At which biaxial strain in the (001) plane does the minimum direct gap of Pb4Bi4Te5Se5 (Pm) reach 0.475 eV, to within 0.005 eV? Calculations with rev-vdW-DF2 in Quantum ESPRESSO 7.5 can answer that. Runs are possible at 0, +0.8, +1.6 and +2.4 %, and at no other settings.

The search opens at 0 %, with a result of 0.513 eV. With the first run at a limit of the range and its value too high, the remaining candidates all lie on one side. Trying +1.6 % next gives 0.444 eV.

Drawing a straight line through the last two results points to roughly +0.88 %. The closest setting on offer, +0.8 %, yields 0.478 eV. This lands close enough to the target of 0.475 eV, and the search stops there.

The table that follows gathers every run in this search, from first to last.

| strain (%) | minimum direct gap (eV) |
|---|---|
| 0 | 0.513 |
| 1.6 | 0.444 |
| 0.8 | 0.478 |